## Setting the pressure of Sn (Pm-3m) through the volume per atom

This section describes how I searched for the volume per atom at which the pressure of Sn (Pm-3m) equals -3.6 GPa within 0.6 GPa, with calculations at the LDA level in VASP. Only 18.824, 24.872, 25.954, 28.117, 29.198 and 30.278 Å³ can be used as settings.

At 18.824 Å³, the first calculation yields 52.5 GPa.

I found the value to be too high. As a smaller volume means a higher pressure, the next setting to try was 24.872 Å³, and it gave 6.3 GPa.

Drawing a straight line through the two most recent results puts the target at roughly 26.2 Å³. The nearest setting I can use is 25.954 Å³. It gives 3.0 GPa.

A linear estimate from the last two points gives about 28.1 Å³, so I chose the nearest available setting, 28.117 Å³. This yields -1.8 GPa.

A straight line through the last two runs reaches the target at about 28.9 Å³. The nearest available setting is 29.198 Å³, which gives -3.4 GPa.

The value is within the tolerance, so the search was complete after five runs.